### Finding the biaxial strain in the (0001) plane that gives AlGa5N6 (P3m1) a chosen minimum direct gap

For AlGa5N6 (P3m1), we look for the biaxial strain in the (0001) plane that gives a minimum direct gap of 3.214 eV (within 0.010 eV). Calculations with G0W0@PBE in VASP will tell us. Before these calculations, each structure was relaxed with PBEsol. Runs are possible at -2.4, -1.2, 0 and +1.2 %, and at no other setting.

We start at 0 %. The result is 3.417 eV.

Too high. We need a second point to see which way the value moves. At −1.2 % it is 3.481 eV.

That step made things worse. We switch to the other side and test +1.2 %. It returns 3.219 eV.

That meets the tolerance. No further runs are needed.